Screen of single layers by ionisation energy

Among 8 single layers, one with an ionisation energy within 0.050 eV of 5.212 eV is sought. Calculations with SCAN in GPAW 26.7.0 are run for one candidate at a time. All structures were first relaxed with r2SCAN+D3(BJ), and these relaxed structures were used here. For each candidate, the band gap is already known from earlier calculations:

```
candidate  band gap (eV)
Sb2TeSe2            0.92
MoS2                1.75
GaTeCl              2.64
GaS                 2.81
Sn3Se2S4            1.61
InTe                1.81
CdCl2               4.61
WMoTe2S2            1.39
```

Within single layers, earlier results point to a higher ionisation energy for those with a larger band gap, in most cases. This serves as a guide in the search.

For GaS, the first candidate, the result is 6.489 eV. Too high. The search turns to WMoTe2S2, whose band gap of 1.39 eV is smaller, and finds 5.235 eV. This is the crystal that was looked for, so the search ends here.